This entry looks for a formation energy of −0.379 eV/atom, to within 0.020 eV/atom, among 13 crystals of space group P4mm, calculating one candidate at a time with PBEsol in GPAW.

Already available for every candidate is the mean atomic mass, listed here.

```
candidate    mean atomic mass (u)
Cu2PtRh                    106.27
TiCuPtMo9                   97.50
In5CuAgSn                  108.03
AlCoCu2                     53.25
Ti2Ta2Al5Ni                 65.12
Mg2In3As3                   77.23
Cu8Sb3As                    79.05
ZrAlCuAg                    72.41
Al3CoNiRh                   50.25
ZnInCdNi                    87.83
Ta3SbSe10                  103.88
Li2Fe2CS                    28.27
AlGaNiRu                    64.12
```

Guiding the choice: in earlier results for crystals of space group P4mm, those with a higher mean atomic mass mostly had a higher formation energy. In5CuAgSn is calculated first and gives 0.024 eV/atom. Too high. Next is Ti2Ta2Al5Ni, which has a lower mean atomic mass (65.12 u), giving −0.392 eV/atom. That matches the target within tolerance, and the search ends with this crystal.